## Finding the biaxial strain in the (0001) plane at which NaBeSb (P6_3/mmc) reaches a target band gap

The aim of this numerical experiment is to find the biaxial strain in the (0001) plane at which the band gap of NaBeSb (P6_3/mmc) reaches 0.866 eV, within 0.009 eV, using LDA calculations in GPAW. The crystal structures were taken from an earlier relaxation with PBEsol. The setup permits computations at -2.4, -1.6, -0.8 and 0 %, and no further settings are included in the series.

At 0 %, the starting point of the search, the result is 0.992 eV. The extreme setting used in the first run produced a value that was too high, which leaves only one side of the range open. The run with -0.8 % follows and gives 0.932 eV. Drawing a straight line through the two most recent results, we estimate that the target is reached near -1.68 %. We therefore run at -1.6 %, the closest available setting, and obtain 0.871 eV. The search thus ends at -1.6 %, where the value of 0.871 eV agrees with the target within the tolerance. It took three runs.